The aim is to find, among 9 crystals of space group C2/m, a crystal whose minimum direct gap is 1.46 eV, to within 0.20 eV. Candidates are calculated one after the other using PBE+D4 in CP2K. For each candidate, the mean nearest-neighbour distance is known from earlier calculations:

```
candidate  mean nearest-neighbour distance (Å)
K4LiAlF8                                  2.11
GaInO3                                    1.92
K4LiGaF8                                  2.16
LiPH2O2                                   1.54
Sb2S3                                     2.55
CuPH2O2                                   1.57
As2Te3                                    2.76
Ba4P2ClF                                  3.17
As2Se3                                    2.55
```

In earlier results for crystals of space group C2/m, the ones with a larger mean nearest-neighbour distance mostly had a smaller minimum direct gap. This serves as a guide for the search.

1. The first candidate is K4LiAlF8, and its minimum direct gap comes out as 5.82 eV.
2. That is above the target. Next comes Ba4P2ClF, with a larger mean nearest-neighbour distance of 3.17 Å, and it gives 1.39 eV.

So this is the crystal in question, and the search stops after two runs.